**Search over biaxial strain in the (010) plane for a target in-plane stress of Ba2LaNbO6 (C2/m)**

Goal: the biaxial strain in the (010) plane at which the in-plane stress of Ba2LaNbO6 (C2/m) reaches 1.5 GPa, within 0.3 GPa. Calculations use r2SCAN in VASP. The choice is limited to -1.5, -0.75, +0.75 and +1.5 %. Runs at other settings are not possible.

At +1.5 %, the first calculation gives 3.2 GPa.

Current value: too high. Since more stretching needs more tensile stress, the search moves toward -0.75 %. The run at -0.75 % gives -1.8 GPa.

A straight line through the last two runs reaches the target at about +0.73 %. The nearest available setting is +0.75 %. It gives 1.7 GPa.

This lies within the tolerance. The search ends.